**Adjustment of strain along a shortest lattice vector under uniaxial stress toward a set ionisation energy for HfSeS (single layer)**

The ionisation energy of HfSeS (single layer) was to be brought to 5.912 eV, within 0.010 eV, by choosing the strain along a shortest lattice vector under uniaxial stress. Each run used SCAN in VASP 6.6.1. The calculations used structures relaxed beforehand with LDA. Runs were possible only at -1.6, -0.8, 0, +0.8 and +1.6 %.

At 0 %, the first run gave 5.981 eV.

One run above the target left the direction open, so the next was made at −0.8 %. It gave 5.911 eV.

This was close enough to 5.912 eV to end the search. In total it took two runs.

By interpolation, the exact target of 5.912 eV lay at about −0.789 %.